**Minimum direct gap among crystals of two elements**

Which of 8 crystals of two elements has a minimum direct gap of 2.888 eV, within a tolerance of 0.300 eV? To answer this, the minimum direct gap is computed for each candidate in turn with mBJ in VASP 6.6.1. The atomic positions and cell shapes were taken from earlier relaxations carried out with HSE06+D3. For all candidates, the mean atomic mass is available beforehand and appears in the table that follows.

| candidate | mean atomic mass (u) |
|---|---|
| HgI (I4/mmm) | 164 |
| CS2 (rutile) | 25 |
| CF4 (C2/c) | 18 |
| CO2 (Cmce) | 15 |
| SnF4 (C2/c) | 39 |
| CS2 (Cmce) | 25 |
| SiS2 (CdI2 type) | 31 |
| PbF4 (C2/c) | 57 |

Prior results for crystals of two elements suggest that the minimum direct gap is mostly smaller where the mean atomic mass is higher, and the search makes use of this relation.

The initial candidate, CS2 (rutile), gives a value of 3.852 eV. The value lies above the target. The next candidate is therefore SnF4, with a higher mean atomic mass of 39 u, and its calculation yields 5.543 eV. The result for SnF4 moved away from the target, contrary to the rule of thumb, which shows that the mean atomic mass does not determine the outcome alone. The search continues nonetheless. As the result is too high, PbF4 is chosen next, its mean atomic mass of 57 u being higher. It produces 2.955 eV. The result matches the target of 2.888 eV, so this crystal is the one sought, found after three runs.